### Determination of the biaxial strain in the (0001) plane at which MgAl2SiO6 (P-3m1) attains a target effective hole mass

Target: an effective hole mass of 1.24 mₑ (tolerance 0.01 mₑ) for MgAl2SiO6 (P-3m1), adjusted through the biaxial strain in the (0001) plane. Method: PBE+D3(BJ), ABINIT 10.8.3. Within this data set, the setting takes the values -3, -1.5, 0, +1.5 and +3 % only.

A first run was made at 0 %. It gives 1.28 mₑ. The value is too high. To determine the direction of change, a second run at +1.5 % was made, which gives 1.30 mₑ. From a straight line through the previous two runs, the target is expected at about -3.0 %. The next run was therefore made at -3 % and gives 1.20 mₑ. A straight line through the last two runs reaches the target at about -1.2 %. The nearest available setting is -1.5 %, which gives 1.24 mₑ. This meets the target within the tolerance, so the search terminates.